The task is to find the biaxial strain in the (100) plane at which the volume per atom of HfSi3Ge3C (Pmm2) reaches 18.84 Å³, within 0.04 Å³. PBEsol calculations in GPAW 26.7.0 provide the answer. We can run calculations only at -3, -2, -1 and 0 %.

At 0 %, the first run yields 19.44 Å³. The current result is too high, and stretching a crystal usually gives it more volume. The search therefore tries −1 % next and obtains 19.20 Å³. The last step goes the right way but not far enough, so the next run moves on to −2 %. It gives 18.97 Å³. From the last two runs, a linear estimate gives about −2.6 %. The closest setting is −3 %, and it gives 18.76 Å³. This search ends without a qualifying setting. The neighbouring settings −3 % and −2 % bracket the target of 18.84 Å³, and neither falls within the tolerance. The closest result belongs to −3 %, at 18.76 Å³. Linear interpolation between the two results gives about −2.6 % for the target.